BaCdAs2O7 (P-1): band gap against biaxial strain in the (001) plane

Target: a band gap of 2.612 eV for BaCdAs2O7 (P-1), within 0.005 eV. The biaxial strain in the (001) plane is varied in PBEsol runs with GPAW. Settings are limited to -1.5, 0, +1.5 and +3 %.

The search starts at 0 %, which gives 2.598 eV.

The result is too low. To find the direction, a second run is made at +1.5 %, which gives 2.551 eV.

The last step moved away from the target, so the search turns to −1.5 %, on the other side. It gives 2.625 eV.

The search ends without a match. Of −1.5 % and 0 %, whose results enclose the target 2.612 eV, −1.5 % is closer with 2.625 eV, but still outside tolerance. A linear estimate places the target at about −0.8 %.

For reference, here are all runs described above, in the order they were made:

```
strain (%)  band gap (eV)
0                   2.598
1.5                 2.551
−1.5                2.625
```